**Among crystals of space group P-6m2 that contain germanium, a crystal with the wanted longitudinal speed of sound**

Out of 11 crystals of space group P-6m2 that contain germanium, we want the one with a longitudinal speed of sound of 4.0 km/s within 0.1 km/s. The longitudinal speed of sound comes from PET-OMat-S calculations in UPET, done candidate by candidate. The table below lists the mean atomic mass of each candidate, which is already known.

| candidate | mean atomic mass (u) |
|---|---|
| HfCo6Si3Ge3 | 64 |
| ZrCo6Si2Ge4 | 61 |
| LaInGe | 109 |
| MgMn6Ge5Sn | 64 |
| TiCo6Si2Ge4 | 58 |
| Co2Ni2SiGe | 56 |
| Co2GeP | 55 |
| Zn3Ge3B2C2 | 46 |
| Ti4AlGeC2 | 39 |
| Ni4HgGe | 85 |
| Cr2Co2SiGe | 54 |

To pick candidates we lean on earlier results for crystals of space group P-6m2 that contain germanium: those with a higher mean atomic mass mostly have a lower longitudinal speed of sound. We begin with Ti4AlGeC2 and obtain 7.8 km/s. That is too high, so next we take a crystal with a higher mean atomic mass: LaInGe, whose mean atomic mass is 109 u. It gives 3.6 km/s. Since we fell short, we look for a lower mean atomic mass. HfCo6Si3Ge3, at 64 u, gives 6.2 km/s. Above target, so we go to Ni4HgGe, whose mean atomic mass is higher at 85 u. Result: 4.2 km/s. This search ended without a match. Going by the results so far and the rule that guided the search, the crystal we want should have a mean atomic mass between 85 u and 109 u, but none of the candidates we have not yet tried falls in that range. The closest we came was Ni4HgGe, at 4.2 km/s.